Our target is a maximum zone-centre phonon frequency without LO shift of 436.94 cm⁻¹, with a tolerance of 10.00 cm⁻¹, somewhere among 15 crystals that contain calcium. We calculate the candidates one by one with PBEsol in GPAW 26.7.0. Each candidate's mean atomic mass is known in advance. The values are:

```
candidate,mean atomic mass (u)
CaSi2 (CdI2 type),32.08
CaSiGe (R3m),46.93
SrCaSbI (P4/mmm),94.09
SrCaF4 (R-3m),33.95
CaZnTeSe (P3m1),78.01
KCaF3 (cubic perovskite),27.23
Rb2CaHfSe4 (C2/m),88.17
CaLiZn2 (F-43m),44.44
Cs2Ca2BrCl5 (Cmmm),60.31
CaAuAs (P6_3/mmc),103.99
Ca3SnO (Pm-3m),50.99
CaBe2As2 (P-3m1),41.59
SrCaO2 (P-6m2),39.92
CaGa2Se4 (I-4),70.77
Sr3Ca (Cu3Au type),75.73
```

Among crystals that contain calcium, a higher mean atomic mass has mostly gone with a lower maximum zone-centre phonon frequency without LO shift in earlier results, and the search uses this to choose the next candidate.

First up is CaGa2Se4, with a result of 267.53 cm⁻¹. The target lies above this result, so the search continues with SrCaF4, which has a lower mean atomic mass of 33.95 u. It yields 325.37 cm⁻¹. Too low, so we choose a lower mean atomic mass. The next candidate is KCaF3 (27.23 u), which gives 429.04 cm⁻¹. Its result is within the tolerance, so the search stops here with this crystal as the answer.